**A crystal with the target substitution energy among arsenic-doped crystals**

To find which of 9 arsenic-doped crystals has a substitution energy of 1.4 eV within 0.2 eV, I calculated the candidates one by one with r2SCAN+rVV10 in the unnamed code. Earlier calculations provide the change in volume per atom for each candidate, as listed in the following table.

| candidate | crystal structure | defect | change in volume (%) |
|---|---|---|---|
| NbMoS4 | Cm | As-doped, cell of 36 atoms | -0.1 |
| Si | Ia-3 | As-doped, cell of 64 atoms | 0.2 |
| HfNi2Si2 | I4/mmm | As-doped, cell of 45 atoms | 0.4 |
| MnCN2 | R-3m | As-doped, cell of 32 atoms | 5.3 |
| WMoTeSe3 | Cm | As-doped, cell of 24 atoms | -0.8 |
| GaN | wurtzite | As-doped, cell of 36 atoms | 1.6 |
| Cr3Si | Pm-3n | As-doped, cell of 32 atoms | 0.5 |
| MgO | rock salt | As-doped, cell of 54 atoms | 2.3 |
| ZnS | P6_3mc | As-doped, cell of 32 atoms | 2.0 |

To choose among the candidates, I relied on earlier results for arsenic-doped crystals: in these, the substitution energy is mostly higher where the change in volume per atom is larger.

For the first candidate, As-doped ZnS, the calculation gives 4.3 eV.

Since the result exceeds the target, the next candidate has a smaller change in volume per atom. I took As-doped NbMoS4 (-0.1 %) and obtained 2.1 eV.

Drawing a straight line through the two most recent results gives a change in volume per atom of roughly -0.8 %. I therefore calculated As-doped WMoTeSe3 (-0.8 %), the nearest candidate left, and obtained 1.5 eV.

With this result, the crystal meets the target value 1.4 eV, and no further candidates were needed.